The task is to find, among 16 crystals of space group Cmcm, one with a maximum zone-centre phonon frequency without LO shift of 428.4 cm⁻¹, within 30.0 cm⁻¹. Candidates are calculated one by one with PET-OMat-S in UPET.

For each candidate, the volume per atom is known from earlier calculations. The table shows these values.

| candidate | volume per atom (Å³) |
|---|---|
| FeAsO4 | 12.2 |
| Co3SiGe | 12.0 |
| CeFeNiSi | 16.2 |
| Na9Pb4 | 30.5 |
| Ta2AlC3 | 10.8 |
| Na2NiAs2 | 21.2 |
| CoHSe2 | 16.8 |
| Cs2PdAs2 | 35.8 |
| BaCu2S3 | 21.0 |
| BaBi2 | 38.5 |
| TiHS2 | 15.3 |
| Nb3GeN | 14.8 |
| ThZn4Co | 17.7 |
| SrSi | 27.9 |
| CrB | 8.3 |
| LuSi | 20.3 |

Among crystals of space group Cmcm, those with a larger volume per atom mostly have a lower maximum zone-centre phonon frequency without LO shift. We use this trend to choose the next candidate. First comes SrSi. The calculated maximum zone-centre phonon frequency without LO shift is 352.2 cm⁻¹. The result is below the target, so we pick a crystal with a smaller volume per atom. This is Na2NiAs2, with 21.2 Å³. It yields 332.1 cm⁻¹. Contrary to the rule of thumb, Na2NiAs2 moved the result away from the target. The volume per atom does not account for everything. More candidates follow. Since the result is too low, the next choice is ThZn4Co, with a smaller volume per atom of 17.7 Å³. The calculation gives 239.1 cm⁻¹. With ThZn4Co, the value went the wrong way. The volume per atom alone does not decide the outcome. We go on. Since the result is too low, the next choice is FeAsO4, with a smaller volume per atom of 12.2 Å³. The calculation gives 844.9 cm⁻¹. A linear estimate from the last two results points to a volume per atom of about 16.0 Å³. The closest candidate left is CeFeNiSi, with 16.2 Å³. Its result is 413.9 cm⁻¹. The result matches the target within the tolerance. The search ends with this crystal after five runs.